Which of 8 crystals that contain bismuth has an effective electron mass of 0.354 mₑ, within 0.030 mₑ? I calculated the effective electron mass with PBE in GPAW 26.7.0, one candidate at a time. The following table shows, for every candidate, the band gap known from earlier calculations.

| candidate | structure | band gap (eV) |
|---|---|---|
| NaBiSe2 | P3m1 | 1.291 |
| BaCaYBiO6 | F-43m | 2.229 |
| TaBiSe4 | C2/c | 0.469 |
| KTi2BiO6 | Amm2 | 2.560 |
| TlBiF4 | P-42_1m | 3.652 |
| VBi2SbO8 | P-1 | 1.112 |
| Ca2Mg4Bi3As | Cm | 0.494 |
| K2Ca2BiAs | P4mm | 0.968 |

For crystals that contain bismuth, earlier results indicate that a larger band gap mostly goes with a larger effective electron mass, and I chose the candidates with this in mind. My first calculation was for KTi2BiO6. The result is 2.570 mₑ. Too high, so I looked for a smaller band gap and took TaBiSe4 (0.469 eV). The result is 0.368 mₑ. This crystal meets the target of 0.354 mₑ, and I ended the search here.